### Crystals that contain aluminium screened for a target Debye temperature

The goal is a Debye temperature of 481.30 K, within 20.00 K, and the candidates are 16 crystals that contain aluminium. Calculations with PBE in the unnamed code are done for one candidate at a time.

Earlier calculations give the mean nearest-neighbour distance of each candidate, as listed below.

\begin{tabular}{lrr}
\hline
candidate & structure & mean nearest-neighbour distance (Å) \\
\hline
YAlIn2N4 & Cmmm & 2.2169 \\
AlGaAsP & I2\_12\_12\_1 & 2.4114 \\
TaAlCu2 & P4mm & 2.5945 \\
Al2AsP & C2 & 2.4145 \\
GaAlN2 & Pmn2\_1 & 1.9157 \\
YAlIn2 & P4/mmm & 3.1877 \\
Al2In4SbAs3P2 & P1 & 2.5149 \\
Sc2AlN3 & C2/m & 2.1515 \\
Al2In2AsP3 & Cmm2 & 2.4583 \\
Al3In3Sb2AsP3 & Pmm2 & 2.5247 \\
Al2CdS4 & spinel & 2.4581 \\
Al3AsP2 & P3m1 & 2.4064 \\
AlNi2O4 & spinel & 1.8731 \\
Al2Ga2SbAs2P & P2 & 2.4714 \\
YSc3AlN5 & R3m & 2.2402 \\
AlSn & WC type & 2.9441 \\
\hline
\end{tabular}

In earlier results for crystals that contain aluminium, the mean nearest-neighbour distance and the Debye temperature mostly move in opposite directions, so that a larger mean nearest-neighbour distance tends to mean a lower Debye temperature. The candidates are picked with this in mind. The first candidate is YAlIn2, and its Debye temperature comes out at 262.11 K. This is too low, so the next candidate has a smaller mean nearest-neighbour distance: AlSn, whose mean nearest-neighbour distance is 2.9441 Å. It gives 216.98 K. The result for AlSn moved away from the target, against the rule of thumb, so the mean nearest-neighbour distance does not settle the matter on its own. The search continues. Since the value is too low, the next choice is Al2In4SbAs3P2, with a smaller mean nearest-neighbour distance of 2.5149 Å. The result is 275.08 K. Since the value is too low, the next choice is Sc2AlN3, with a smaller mean nearest-neighbour distance of 2.1515 Å. The result is 913.19 K. A straight line through the last two results puts the target at a mean nearest-neighbour distance of about 2.3975 Å. Of the candidates left, Al3AsP2 comes nearest, at 2.4064 Å, and it gives 474.63 K. The result lies within the tolerance, which makes this the crystal the search set out to find.